Using PBE in VASP, we work through 11 crystals of space group I4mm that contain oxygen, one at a time, in search of a volume per atom of 11.559 Å³ within 0.300 Å³.

The table below lists the known mean atomic mass of every candidate.

\begin{tabular}{lr}
\hline
candidate & mean atomic mass (u) \\
\hline
YMgGaO4 & 35 \\
Sr3TiMoO7 & 43 \\
SrMgTi2O6 & 30 \\
ReMo2TeO12 & 44 \\
Ca4BiAsO & 66 \\
KLaWO4 & 61 \\
Ag6PbO5 & 78 \\
CaCuSnO4 & 41 \\
WSnO5 & 55 \\
SrCeNiO4 & 50 \\
YBiTeO2 & 91 \\
\hline
\end{tabular}

Among crystals of space group I4mm that contain oxygen, a higher mean atomic mass mostly goes with a larger volume per atom, according to earlier results. The search uses this to pick the next candidate.

The first candidate is SrCeNiO4, and its volume per atom comes out as 13.109 Å³. The result is too high. A lower mean atomic mass points to Sr3TiMoO7, with 43 u, and the calculation gives 13.466 Å³. For Sr3TiMoO7, the result departs from the target despite the rule of thumb. The mean atomic mass alone does not determine the outcome. We continue with YMgGaO4, whose mean atomic mass is lower at 35 u, because the last result is too high. This yields 11.731 Å³. The result for YMgGaO4, 11.731 Å³, satisfies the target of 11.559 Å³, so the search stops after three runs.